**Finding the biaxial strain in the (11-20) plane that gives CdSe (wurtzite) the wanted in-plane stress**

For CdSe (wurtzite), we search for the biaxial strain in the (11-20) plane that gives an in-plane stress of −0.5 GPa within 0.1 GPa, calculating each setting with PBEsol in the unnamed plane-wave code. Keep in mind that calculations are available only at -1.6, -0.8, +0.8 and +1.6 %, so the answer has to be one of these settings.

We start at +1.6 % and obtain 1.1 GPa. So far the result is too high. Recall that more stretching needs more tensile stress. Following that, we try −0.8 % next and obtain −0.5 GPa. This is within the tolerance, so the search stops here.